Search over biaxial strain in the (001) plane for a chosen volume per atom of CdO (zinc blende)

I want the biaxial strain in the (001) plane at which CdO (zinc blende) has a volume per atom of 17.137 Å³, to within 0.010 Å³. The runs are PET-OMat-S calculations in UPET 0.3.1. The settings available to me are -1.5, -0.75, 0, +0.75 and +1.5 %, and no others.

Starting point: 0 %, giving 17.093 Å³.

The value so far is too low. Since stretching a crystal usually gives it more volume, I moved to +0.75 %, which gives 17.140 Å³. Close enough to 17.137 Å³. I stop the search after two runs.